The elastic constant C13 of 12 crystals of three elements is to be calculated with r2SCAN in the unnamed code, one candidate at a time, until one meets 37.43 GPa within 6.00 GPa. The volume per atom of each candidate is known from earlier calculations and is listed in the following table.

\begin{tabular}{lrr}
\hline
candidate & structure & volume per atom (Å³) \\
\hline
Rb3Mo2Cl9 & P6\_3/mmc & 27.76 \\
NbMoN & P3m1 & 12.95 \\
In4CuPd & P4/mmm & 21.31 \\
ZnSiAs2 & I-42d & 21.48 \\
TaWGe4 & P4/mmm & 15.54 \\
TaAlIr2 & P4/mmm & 14.61 \\
LuGaO3 & P6\_3cm & 11.80 \\
Ag2AuSn & P-6m2 & 19.49 \\
MgZn2Se3 & P3m1 & 23.88 \\
NiCu2Ag & I4/mmm & 12.59 \\
In6AsN5 & P31m & 17.25 \\
Al2PtRh & P4/mmm & 13.81 \\
\hline
\end{tabular}

For crystals of three elements, earlier results indicate that the elastic constant C13 is mostly lower where the volume per atom is larger, and the search made use of this.

The first calculation, for In4CuPd, yields 57.42 GPa. The result is above the target, so MgZn2Se3, with a larger volume per atom of 23.88 Å³, is calculated next and gives 35.80 GPa. That places it within the tolerance, and the search concludes after two runs.